I wanted to find the biaxial strain in the (001) plane at which Si2GeO6 (C222) had an in-plane stress of -1.110 GPa, to within 0.300 GPa, and ran PBEsol calculations in GPAW to find it. Only the settings -2.4, -1.2, +1.2 and +2.4 % were available for runs, so I could not check anything in between.

At -2.4 %, the first result was -2.592 GPa.

With the result too low, I used the fact that more stretching needs more tensile stress to pick the side of the next step. +1.2 % gave 1.320 GPa.

The last two runs, joined by a straight line, pointed to about -1.0 %. The closest setting I could use was -1.2 %, and it gave -1.303 GPa.

Since that was close enough to -1.110 GPa, no further runs were needed.